Finding the share of Ga replaced by Al at which Ga8SbP7 (Cm) reaches a target lattice parameter c

I looked for the share of Ga replaced by Al that brings the lattice parameter c of Ga8SbP7 (Cm) to 6.8358 Å, within 0.0005 Å, using PBE in VASP 6.6.1 and trying one setting after another. Bear in mind that the calculations can be set up at 0, 12.5, 62.5, 75 and 100 % and at no other settings.

My starting point was 12.5 %, and the result there was 6.8273 Å. It was too low, and without a second point I had no idea which way to go, so I ran 62.5 % as well, giving 6.8282 Å. The change was in the right direction, only too small, so I moved further to 100 %. That gave 6.8356 Å. Since this lies within the tolerance, the search was complete after three runs.